# Locating a specified effective hole mass among crystals that contain aluminium

This memo records a search among 10 crystals that contain aluminium for an effective hole mass of 0.32 mₑ within 0.08 mₑ, calculating one candidate at a time with AM05 in SIESTA 5.4.2. Structural relaxation was done separately, with PBEsol, prior to these calculations.

Known band gaps of the candidates, from earlier calculations, are as follows.

```
candidate   structure  band gap (eV)
CaHfAl2O6        Imm2           4.12
AlInO3           R-3c           2.13
AlGaO3            R32           3.94
Al2InSb2As      I-4m2           0.46
Al3Ga3AsP5         Cm           1.44
AlGa6As4P3        R3m           1.05
AlGaO3           C2/m           3.25
K4TaAlCl12       R-3m           1.15
LaAlO3          P-3m1           2.06
AlGa3In2P6       P3m1           0.84
```

Earlier results for crystals that contain aluminium show that a larger band gap mostly goes with a larger effective hole mass. This guides the choice among crystals that contain aluminium.

Candidate 1: AlInO3. Result: 1.73 mₑ.

To bring the value down, a crystal with a smaller band gap is taken: AlGa3In2P6, at 0.84 eV. Its result is 0.28 mₑ.

This crystal meets the target of 0.32 mₑ within tolerance. The search ends after two runs.